Selection among crystals that contain gallium by band gap

Which of the 10 crystals that contain gallium has a band gap of 1.7 eV, to within 0.1 eV? Calculations with r2SCAN in VASP answer this, taking one candidate at a time.

The table lists the mean nearest-neighbour distance of each candidate as obtained in earlier calculations.

| candidate | structure | mean nearest-neighbour distance (Å) |
|---|---|---|
| Ga4Pt | I4/mmm | 2.545 |
| GaTlTe2 | I4/mcm | 2.854 |
| Al5GaAs2P4 | Cm | 2.382 |
| ScGa3 | Cu3Au type | 2.884 |
| GaP | wurtzite | 2.357 |
| Ga2InAs3 | P6_3mc | 2.486 |
| GaIn4Sb4As | Cm | 2.696 |
| Ga2Au2TeS3 | C2 | 2.363 |
| AlGa3In2N6 | P3m1 | 1.962 |
| NaGaF4 | Cmcm | 1.960 |

The choice is guided by earlier results for crystals that contain gallium, in which a larger mean nearest-neighbour distance was mostly accompanied by a smaller band gap. The first run, on Ga2Au2TeS3, yields 1.1 eV. Since the value lies below the target, GaP is chosen for its smaller mean nearest-neighbour distance of 2.357 Å. It yields 1.7 eV. The tolerance is met, and this crystal is the one looked for. The search took two runs.